### Choice of biaxial strain in the (110) plane for a target strain normal to the plane in Zn3Ni2Cu (P4/mmm)

For Zn3Ni2Cu (P4/mmm) I look for the biaxial strain in the (110) plane that brings the strain normal to the plane to 2.032 % within 0.200 %. The runs are PBEsol calculations done in GPAW 26.7.0. Calculations can be done at -2, -1, +1 and +2 % and at no other settings.

I start at +1 % and obtain -1.075 %. So far the result is too low. It is known that a crystal that is stretched in a plane usually gets thinner across it. This points me to -2 %, and that run gives 1.935 %. This meets the target of 2.032 % within the tolerance, so no further run is needed.